Selection of a crystal with a prescribed electron affinity from films that contain sulfur

The question considered is which of 9 films that contain sulfur reaches an electron affinity of 3.540 eV, with a tolerance of 0.050 eV. The electron affinity is computed candidate by candidate, with r2SCAN+rVV10 in VASP. Before the present calculations, each structure was relaxed with PBEsol.

Each candidate's band gap has already been calculated. The values are given in the table below.

| candidate | crystal structure | film | band gap (eV) |
|---|---|---|---|
| MgZn2S3(11-20) | R3m | 7.7 Å | 3.4 |
| RbSO2F(001) | P2_1/m | 20.4 Å | 4.4 |
| Zn2SeS(11-20) | R3m | 5.8 Å | 2.5 |
| Li2Ga2TeS3(11-20) | – | 8 Å, Te at the surface | 2.1 |
| Ge3TeSeS(010) | Cm | 7.9 Å | 0.9 |
| Pb4TeSe2S(100) | I4/mmm | 6.2 Å | 1.3 |
| HfSO(001) | P2_13 | 11.3 Å | 2.5 |
| PbSnS2(100) | C2/m | 20.6 Å | 0.6 |
| In2TeS(100) | Pmn2_1 | 6.3 Å | 0.4 |

Earlier results for films that contain sulfur show that those with a larger band gap mostly have a smaller electron affinity. This guides the choice of the next candidate.

The first calculation, for Li2Ga2TeS3(11-20), yields 3.967 eV. The value is above the target. Next comes a crystal with a larger band gap: Zn2SeS(11-20), at 2.5 eV. Its result is 3.562 eV. The search therefore ends with this crystal, having required two runs in total.